The aim is to find which of 12 crystals of space group R-3m has a maximum zone-centre phonon frequency without LO shift of 461.40 cm⁻¹, within 20.00 cm⁻¹. The maximum zone-centre phonon frequency without LO shift is calculated with MACE-MPA-0+D3(BJ) in MACE, one candidate at a time.

The table below gives the bulk modulus of each candidate, taken from earlier calculations.

```
candidate,bulk modulus (GPa)
Hf5SiN8,217
As2Te2Se,30
Sc2Se3,34
GaCuS2,81
Li7Au2N3,83
Zr5SiN8,189
LiCoO2,174
NaTlSe2,39
Bi2Te3,40
MgGeN2,195
Bi2Se3,38
Bi2S3,30
```

Among crystals of space group R-3m, a higher bulk modulus has mostly gone together with a higher maximum zone-centre phonon frequency without LO shift in earlier results, and the search uses this as a guide.

We begin with Sc2Se3, for which the calculation gives 288.70 cm⁻¹. As the result falls short of the target, we turn to a crystal with a higher bulk modulus, namely Li7Au2N3 (83 GPa), which yields 771.82 cm⁻¹. A straight line through the last two results puts the target at a bulk modulus of about 52 GPa. Of the crystals left, Bi2Te3 comes nearest (40 GPa), and it gives 155.97 cm⁻¹. A straight line through the last two results puts the target at a bulk modulus of about 61 GPa. Of the candidates left, GaCuS2 (81 GPa) comes nearest, and it gave 451.31 cm⁻¹. This is the crystal the search was looking for, so no further candidates need to be checked.